# Matching the volume per atom of HfVCN (R3m) to a target through the biaxial strain in the (0001) plane

Question: which biaxial strain in the (0001) plane gives HfVCN (R3m) a volume per atom of 10.35 Å³, to within 0.01 Å³? Runs with SIESTA 5.4.2 at the WC level settle it. The possible settings are -1.5, -1, -0.5 and 0 %, and no others.

The run at -0.5 % comes first and gives 10.28 Å³.

So far the result is too low, and stretching a crystal usually gives it more volume. The search therefore moves to 0 %, with 10.35 Å³. That matches 10.35 Å³ within tolerance, so the search stops here, after two runs.